Among 12 crystals of two elements, one is sought whose Fermi velocity lies within 0.40 ×10⁵ m/s of 7.87 ×10⁵ m/s. The Fermi velocity is obtained candidate by candidate from PBEsol calculations in SIESTA.

For each candidate, the volume per atom has already been calculated. The values are as follows.

\begin{tabular}{lr}
\hline
candidate & volume per atom (Å³) \\
\hline
TaW3 (P4/mmm) & 16.181 \\
In2Ag (antifluorite) & 23.777 \\
LuAu (CsCl type) & 20.692 \\
Cd3Pd (Cu3Au type) & 18.123 \\
Fe3Pt (P4/mmm) & 12.460 \\
CuF (I4/mmm) & 11.520 \\
BiSb (CsCl type) & 29.018 \\
ZnPd3 (R-3m) & 14.127 \\
TaSi2 (I4/mmm) & 14.396 \\
InAg (Cmmm) & 20.499 \\
Au2Sn (I4/mmm) & 19.422 \\
Ni3Sn (Cu3Au type) & 12.555 \\
\hline
\end{tabular}

Earlier results for crystals of two elements show that those with a larger volume per atom mostly have a higher Fermi velocity. This guides the choice of candidate.

The first calculation, for BiSb, yields 13.28 ×10⁵ m/s. The value lies above the target, so In2Ag, whose volume per atom of 23.777 Å³ is smaller, is calculated next, giving 12.70 ×10⁵ m/s. With the result above the target, Cd3Pd follows, having a volume per atom of 18.123 Å³, which is smaller. Its result is 11.97 ×10⁵ m/s. The result exceeds the target. The next candidate is therefore Ni3Sn, whose volume per atom is smaller at 12.555 Å³, and it yields 1.43 ×10⁵ m/s. Drawing a straight line through the two latest results gives a volume per atom of roughly 15.957 Å³. TaW3, with 16.181 Å³, is nearest among those remaining and returns 7.72 ×10⁵ m/s. As the value meets the target of 7.87 ×10⁵ m/s within the tolerance, the search ends with this crystal.